**Adjusting biaxial strain in the (001) plane to set the band gap of Sr2HfSnO6 (C2/m)**

The aim was a band gap of 3.26 eV for Sr2HfSnO6 (C2/m), with a tolerance of 0.02 eV, reached by varying the biaxial strain in the (001) plane. All runs were done in SIESTA 5.4.2 at the PBE level. Runs were available for -1, 0, +1 and +2 %, and only for these.

At 0 %, the starting point, the result was 3.55 eV. The first value exceeded the target, and a second run at +1 % was needed to find the direction. It gave 3.41 eV. A straight line through the last two runs reached the target at about +2.1 %. The nearest available setting was +2 %, which gave 3.26 eV. This lay close enough to 3.26 eV, and the search was ended after three runs.

All runs are collected in the table below, in the sequence in which they were performed.

```
strain (%)  band gap (eV)
0                    3.55
1                    3.41
2                    3.26
```